A target formation energy among crystals that contain calcium

So here's the problem: of 15 crystals that contain calcium, which one has a formation energy of -1.582 eV/atom, to within 0.100 eV/atom? We'll compute the formation energy one candidate at a time, with PBEsol in Quantum ESPRESSO 7.5. Each candidate's mean nearest-neighbour distance is already known from earlier calculations, and the table shows them.

| candidate | structure | mean nearest-neighbour distance (Å) |
|---|---|---|
| Ca3AsPO8 | R3m | 1.778 |
| Ca2BrN | R-3m | 2.590 |
| CaLiY6 | P-6m2 | 3.482 |
| Ca6As2Br3Cl3 | P-4m2 | 2.849 |
| Ca6GeO8 | Fm-3m | 2.169 |
| CaHfTiPbO6 | Pm | 2.012 |
| CaCrO4 | I4_1/amd | 1.765 |
| CaMoO3 | cubic perovskite | 2.117 |
| CaTi2SnO6 | Pmm2 | 1.941 |
| Ca2TiSnO6 | Fm-3m | 2.100 |
| CaCdGe | P-62m | 2.852 |
| CaHfCd4Sb4 | P2/m | 2.920 |
| CaAlCd | P-62m | 2.927 |
| Ca2SiO4 | Pnma | 1.830 |
| Sr3Ca | Cu3Au type | 4.105 |

So for crystals that contain calcium, the earlier results suggest a rule: when the mean nearest-neighbour distance is larger, the formation energy is mostly higher too. We use that to pick candidates.

For the first run we take Ca3AsPO8 and get -2.612 eV/atom. We're under the target, so the next candidate should have a larger mean nearest-neighbour distance. Ca6GeO8 has 2.169 Å, and it comes out at -2.829 eV/atom. Against what the rule of thumb suggests, Ca6GeO8 takes us further from the target, which shows the mean nearest-neighbour distance isn't the whole story. Since that's too low, we look for a larger mean nearest-neighbour distance. For CaCdGe the mean nearest-neighbour distance is 2.852 Å, and the result is -0.539 eV/atom. Using a straight line through the two latest results, we'd want a mean nearest-neighbour distance of about 2.541 Å. Among those left, Ca2BrN is nearest at 2.590 Å, and its result is -1.574 eV/atom. This is close enough to the target of -1.582 eV/atom, so the search can stop with this crystal.